The task is to find which of 14 crystals that contain antimony has a volume per atom of 13.3 Å³, give or take 0.7 Å³. Each candidate is calculated in turn with PBE, using VASP. Each candidate comes with a known mean atomic mass, as listed here.

```
candidate    structure  mean atomic mass (u)
Zr2CuSbO6       P4/mmm                 46.37
InB3Sb2P2           Pm                 56.59
SrIn2SbP        P6_3mc                 94.00
AlGaIn2Sb4        Fmm2                101.67
VIrSb             Pbca                121.64
Ge2Sb2Te4Se         Cm                108.68
AlIn5SbAs4P         Pm                 87.79
Mg2SbBr           R-3m                 62.57
GaB3Sb4           Pmm2                 73.65
GaInSbN3          I4mm                 58.05
CoSb3             Im-3                106.05
YSb          rock salt                105.33
Al3B2Sb4As        Imm2                 66.45
Li2TaSbO6          R-3                 41.26
```

In earlier results for crystals that contain antimony, the mean atomic mass and the volume per atom have mostly risen together, so that a higher mean atomic mass meant a larger volume per atom. The search follows this trend.

The first candidate is VIrSb, whose volume per atom comes out at 18.1 Å³. The last result lies above the target, which calls for a lower mean atomic mass. The candidate YSb, at 105.33 u, yields 29.9 Å³. The result for YSb moved away from the target, against the rule of thumb, so the mean atomic mass is not all that counts. The search goes on. To bring the value down toward the target, we take Zr2CuSbO6, with a lower mean atomic mass of 46.37 u. Its result is 13.8 Å³. That result lies within the tolerance, which makes this crystal the one being sought. The search ends after three runs.